The question considered here is the biaxial strain in its plane at which HfNbS4 (single layer) attains a mean nearest-neighbour distance of 2.4805 Å, with a tolerance of 0.0010 Å. Calculations with PET-OMAD-S, carried out in UPET 0.3.1, are used to answer it. Calculations are available only at -2, -1, 0, +1 and +2 %.

Initially, a run is made at +2 %. It returns 2.4916 Å. Because stretching a crystal usually moves its atoms apart, a value that is too high points to 0 % as the next setting. This run gives 2.4801 Å. The value is thus close enough to the target of 2.4805 Å, and the search concludes.